Determination of the biaxial strain in the (0001) plane at which ScN (P6_3/mmc) attains a given volume per atom

Calculations with PBE in VASP are used to determine the biaxial strain in the (0001) plane at which the volume per atom of ScN (P6_3/mmc) equals 13.9 Å³, within 0.1 Å³. The settings at which a calculation may be performed are restricted to -1.5, -0.75, 0, +0.75 and +1.5 %.

At 0 %, the calculation yields 13.6 Å³. It is known that stretching a crystal usually gives it more volume. With the current value too low, the setting is therefore moved to +0.75 %, and 13.7 Å³ is obtained.

A straight line through the last two runs reaches the target at about +2.25 %. The nearest available setting is +1.5 %, which gives 13.9 Å³. This meets the target: at +1.5 %, the value is 13.9 Å³.